We want to find the strain along [001] under uniaxial stress at which Ta7WSi2C6 (Cm) has a density of 12.898 g/cm³, give or take 0.007 g/cm³. To find it, we run PBE in VASP. Runs exist for -1.6, -0.8, 0, +0.8 and +1.6 %. Those are the only settings we can pick from.

Our first setting is 0 %, and it gives 12.830 g/cm³. The current value is too low. It is known that stretching a crystal usually lowers its density. Following that, the next setting is -0.8 %, with a result of 12.865 g/cm³.

A linear estimate from the last two points puts the target near -1.55 %. So we go to -1.6 %, the closest available setting, and get 12.901 g/cm³. This is close enough to the target of 12.898 g/cm³, and we can stop.